Among 12 crystals that contain silicon, one with an effective hole mass of 0.47 mₑ, within 0.09 mₑ, is sought. Candidates are calculated one at a time with rev-vdW-DF2 in CP2K 2026.2.

The following table gives, for each candidate, the band gap obtained in earlier calculations.

| candidate | structure | band gap (eV) |
|---|---|---|
| SiO2 | I4_1/amd | 5.79 |
| Si5GeC4 | I-4 | 0.95 |
| SiGeP2 | R3m | 0.85 |
| Si2Sn | Imm2 | 0.33 |
| SrAlSiH | P3m1 | 0.63 |
| Li2SiO3 | Cmc2_1 | 5.12 |
| SiGe2 | Imma | 0.43 |
| SiTe2 | I-42d | 0.70 |
| Si2SnO6 | C2 | 3.21 |
| SiSe2 | C222_1 | 1.67 |
| SiSnC2 | P-6m2 | 0.48 |
| HfSiC2 | P3m1 | 1.11 |

Since earlier results for crystals that contain silicon mostly pair a larger band gap with a larger effective hole mass, the search is steered accordingly.

Starting with SiGe2, the result is 0.08 mₑ.

The result is too low, which points to a larger band gap. The next candidate is therefore Si5GeC4, with a band gap of 0.95 eV, and it gives 0.65 mₑ.

A straight line through the last two results puts the target at a band gap of about 0.79 eV. Of the crystals left, SiGeP2 comes nearest, at 0.85 eV, and gives 0.48 mₑ.

This crystal is therefore the one sought, found after three runs.